The question here is at which strain along [100] under uniaxial stress the transverse strain of ZrHf2TiO8 (P-42m) reaches -0.49 %, within 0.05 %, and we answer it with PBE calculations in VASP. Keep in mind, though, that runs are possible at -1.6, -0.8, +0.8 and +1.6 % and nowhere in between.

First we try -1.6 %. That gives 0.46 %.

The value so far is too high, and since a crystal that is stretched in one direction usually shrinks across it, the next setting to try is -0.8 %, which gives 0.23 %.

From the last two runs, a straight line suggests about +1.70 %. So +1.6 % is next, being the nearest we have, and it comes out at -0.46 %.

That result is within the tolerance, and the search ends.